We search 12 films that contain selenium for an electron affinity of 3.344 eV, within 0.080 eV, calculating one candidate after another with SCAN in VASP 6.6.1. Structure relaxation was done first, with r2SCAN, and the values here build on those structures.

Earlier calculations provide the band gap for every candidate, listed in the following table.

\begin{tabular}{lrrr}
\hline
candidate & crystal structure & film & band gap (eV) \\
\hline
BaSe(110) & rock salt & 9.3 Å & 2.31 \\
TlCuSe2(110) & I-42d & 8.3 Å & 0.25 \\
InAgSe2(110) & I-42d & 8.6 Å & 1.38 \\
MgPbSe2(11-20) & R-3m & 8.1 Å & 2.03 \\
Al2Se3(010) & Cc & 13.4 Å & 2.38 \\
HgSe(110) & zinc blende & 4.3 Å & 1.25 \\
PbSe(001) & rock salt & 6.2 Å & 1.52 \\
MgSe(001) & rock salt & 5.4 Å & 3.03 \\
ZrSeS(110) & Imma & 10.7 Å & 0.87 \\
Ag3PSe4(100) & Pmn2\_1 & 15.7 Å & 1.19 \\
Cd2HgTe2Se(11-20) & P3m1 & 4.5 Å & 1.76 \\
Ag4TeSe(010) & Pc & 4.3 Å & 1.54 \\
\hline
\end{tabular}

For films that contain selenium, earlier results point to a pattern: when the band gap is larger, the electron affinity is mostly smaller. We choose candidates with that in mind.

We start with Ag4TeSe(010): 3.705 eV. Above the target, so a larger band gap is next: Cd2HgTe2Se(11-20) with 1.76 eV. Result: 3.771 eV. That run for Cd2HgTe2Se(11-20) moved away from the target. Band gap does not settle it by itself, and we carry on. Since that is too high, we choose MgPbSe2(11-20), with a larger band gap of 2.03 eV, and obtain 3.313 eV. The search stops with this crystal, since it is the one we were looking for.